# Locating a desired value of band gap among crystals that contain sulfur

Among 15 crystals that contain sulfur, a crystal with a band gap of 3.0 eV, within 0.1 eV, was sought by calculating the band gap of one candidate after another with PBE0@PBE in GPAW. Before the calculations, the structures were relaxed with LDA. The following table lists the candidates with their previously known mean atomic masses.

| candidate | mean atomic mass (u) |
|---|---|
| ZnHgS2 (P3m1) | 82.5 |
| ZnS (wurtzite) | 48.7 |
| HgPbS2 (R3m) | 118.0 |
| MgZn2S3 (Cc) | 41.9 |
| Zn2SeS (R3m) | 60.4 |
| Cd8SeS7 (P3m1) | 75.2 |
| HfS2 (Pca2_1) | 80.9 |
| Tl2SnBiAsS6 (P3) | 91.2 |
| MgS (zinc blende) | 28.2 |
| CaSeS (Cc) | 50.4 |
| Si3GeSe4S4 (P1) | 50.1 |
| BaS (rock salt) | 84.7 |
| ZnS (zinc blende) | 48.7 |
| SiGeSe2S2 (P1) | 53.8 |
| GeSeS (Pc) | 61.2 |

Earlier results for crystals that contain sulfur show that those with a higher mean atomic mass mostly have a smaller band gap, and this trend guided the choice.

1. A calculation for Zn2SeS, the first candidate, yields 3.5 eV.
2. As the value is above the target, Cd8SeS7 is chosen next for its higher mean atomic mass of 75.2 u, and it gives 2.5 eV.
3. Drawing a straight line through the last two points suggests a mean atomic mass of roughly 67.8 u, and GeSeS, at 61.2 u, is the closest candidate left. Its value is 3.0 eV.

This crystal is therefore the one that was sought, and the search ended there.